Using AM05 in SIESTA, we search 12 crystals that contain palladium for one with a density of states near the Fermi level of 0.606 states/eV per atom, allowing a deviation of 0.030 states/eV per atom. Candidates are calculated one at a time. For the structure relaxation, r2SCAN was used, which is not the method behind the values shown here.

Here are the candidates with their mean atomic mass, which is known in advance.

| candidate | structure | mean atomic mass (u) |
|---|---|---|
| Zr2TiPdSi4 | Pm | 56.1 |
| LaPd2As2 | I4/mmm | 100.3 |
| LiPd2Sn | Heusler | 84.6 |
| Fe2Co2Pd | R3m | 67.2 |
| SrPd2As2 | I4/mmm | 90.1 |
| TiPd | P4/nmm | 77.1 |
| NiPd2Sn | Heusler | 97.6 |
| CuPdO2 | R-3m | 50.5 |
| PdPtSiGe | Pm | 100.6 |
| NiCuPd2Sn4 | C2/m | 101.2 |
| LaPd2Sb2 | P4/nmm | 119.1 |
| MnPdO2 | R-3m | 48.3 |

In earlier results for crystals that contain palladium, the mean atomic mass and the density of states near the Fermi level mostly move in opposite directions, so a higher mean atomic mass points to a lower density of states near the Fermi level. This guides the choice.

1. The search starts with Fe2Co2Pd, which gives 1.186 states/eV per atom.
2. Since the result is above the target, we look for a higher mean atomic mass. LaPd2Sb2, at 119.1 u, gives 0.370 states/eV per atom.
3. From a linear estimate, a mean atomic mass of about 104.1 u should hit the target. Of the remaining crystals, NiCuPd2Sn4 is closest at 101.2 u, and its result is 0.470 states/eV per atom.
4. Drawing a straight line through the previous two points, the target should be near a mean atomic mass of 76.9 u. The nearest remaining candidate is TiPd, at 77.1 u, which gives 1.049 states/eV per atom.
5. The linear estimate from the last two results is a mean atomic mass of about 95.5 u. The closest remaining candidate is NiPd2Sn, with 97.6 u, and it yields 0.607 states/eV per atom.

The search ends here, as this crystal matches what we were looking for.